## Finding the share of Ge replaced by C that gives SiGe2Pb (P-4m2) a chosen volume per atom

We look for the share of Ge replaced by C at which SiGe2Pb (P-4m2) has a volume per atom of 18.8 Å³, within 0.6 Å³, using PBEsol in VASP. The set of possible settings is limited to 0, 25, 50, 75 and 100 %.

Starting at 100 %, we get 13.7 Å³. Since the first run already used a setting at the edge of the range and gave too low a value, only one direction is left. The run with 50 % gives 18.9 Å³. That is within the tolerance, which ends the search after two runs.